I want the pressure that brings the Fermi velocity of AlFe (CsCl type) to 3.433 ×10⁵ m/s, within 0.010 ×10⁵ m/s, and I find it through r2SCAN calculations in GPAW 26.7.0. I took the structures from an earlier relaxation with PBEsol. Calculations can be run at 0, 2.5, 5 and 7.5 GPa, but not at values in between or beyond these.

The run at 0 GPa comes first and gives 3.238 ×10⁵ m/s. Run one was made at the extreme setting and fell short of the target. With the remaining settings all on one side, 2.5 GPa came next. Its result was 3.307 ×10⁵ m/s. A linear estimate from the last two runs puts the target near 7.1 GPa, so I run at 7.5 GPa, the closest setting available. It gives 3.435 ×10⁵ m/s. This result is close enough to the target of 3.433 ×10⁵ m/s, and I end the search after three runs.